### Picking one of the crystals of space group Imm2 by its net spin moment per atom

This section searches 15 crystals of space group Imm2 for one with a net spin moment per atom of 1.403 μB. A deviation of 0.050 μB is allowed. Each candidate is calculated separately with PBEsol in VASP.

Earlier calculations provide the mean nearest-neighbour distance of all candidates. These values are listed below.

\begin{tabular}{lr}
\hline
candidate & mean nearest-neighbour distance (Å) \\
\hline
Fe2Ni4Ir3 & 2.508 \\
Zn2CoO3 & 1.952 \\
HfTi2VO8 & 1.938 \\
HfTiTaO6 & 2.106 \\
TaNbCrC3 & 2.143 \\
EuAl2In2 & 2.810 \\
Co2NiCu2 & 2.429 \\
NiPt & 2.567 \\
Fe3NiB4 & 1.947 \\
Co3Ni & 2.433 \\
NiCuRh & 2.538 \\
Mg2Cu2SiGeO8 & 1.808 \\
TaNbFe2O8 & 1.944 \\
FeNi2Pt2 & 2.466 \\
SrZrFe2O6 & 1.984 \\
\hline
\end{tabular}

The choice of candidate follows earlier results. For crystals of space group Imm2, the mean nearest-neighbour distance and the net spin moment per atom mostly rise together.

1. The first candidate is TaNbFe2O8. Its net spin moment per atom comes out as 0.833 μB.
2. The last result is below the target. So I looked for a larger mean nearest-neighbour distance. Co2NiCu2 has a mean nearest-neighbour distance of 2.429 Å and gives 0.757 μB.
3. The result for Co2NiCu2 moved away from the target, against the rule of thumb. So the mean nearest-neighbour distance is not all that counts. The search continues. Since the value is too low, the search moves to a larger mean nearest-neighbour distance. The next candidate is EuAl2In2, with 2.810 Å. It gives 1.391 μB.

The target of 1.403 μB is met within the tolerance. The search over crystals took three runs.